At which biaxial strain in the (001) plane does the mean nearest-neighbour distance of MnFeMo4B4 (P4/m) reach 2.143 Å, within 0.002 Å? We answer this with PBEsol calculations in VASP 6.6.1. The settings available for the runs are 0, +1, +2 and +3 %, and no others.

We start at 0 % and get 2.120 Å. The current value is too low. From physics, stretching a crystal usually moves its atoms apart. That points us to +1 %, and the run gives 2.132 Å.

Following a straight line through the two latest results, the target should lie near +1.9 %. The run at +2 %, the nearest setting, gives 2.143 Å. The result matches the target within the tolerance, so we stop here.

The runs described above are summarized below in the order they were performed.

```
strain (%)  mean nearest-neighbour distance (Å)
0                                         2.120
1                                         2.132
2                                         2.143
```